## Screening of crystals of space group P2_1/c for a target band gap

A band gap of 1.1 eV, within 0.1 eV, is the target for a search among 11 crystals of space group P2_1/c. Each candidate is calculated in turn with PBE in GPAW 26.7.0. Before these calculations, the structures were relaxed with PBEsol.

Each candidate is listed below with its known mean atomic mass.

\begin{tabular}{lr}
\hline
candidate & mean atomic mass (u) \\
\hline
Ni2P2O7 & 26 \\
HfSiO4 & 45 \\
GeSnO4 & 43 \\
ZrSiO4 & 31 \\
WMoO6 & 47 \\
TiSiO4 & 23 \\
AgSb2 & 117 \\
PdSeS & 72 \\
TaNbO4 & 56 \\
CdSb4 & 120 \\
SiAs2O7 & 29 \\
\hline
\end{tabular}

Among crystals of space group P2_1/c, a higher mean atomic mass has mostly gone with a smaller band gap in earlier results. The choice of candidate is guided by this. Calculation of the first candidate, TaNbO4, yields 0.0 eV. As the last value lies below the target, TiSiO4, with a lower mean atomic mass of 23 u, follows. It yields 1.5 eV. The last two results, joined by a straight line, point to a mean atomic mass of about 32 u. The candidate ZrSiO4, with 31 u, lies closest and gives 2.6 eV. The value obtained for ZrSiO4 moved in the wrong direction, so the mean atomic mass alone does not decide the outcome. Further candidates are calculated. As the last value lies above the target, WMoO6, with a higher mean atomic mass of 47 u, follows. It yields 0.3 eV. A straight line through the last two results puts the target at a mean atomic mass of about 41 u. Of the remaining candidates, GeSnO4 comes nearest (43 u) and gives 1.1 eV. This is the crystal that was looked for. The search is concluded after five runs.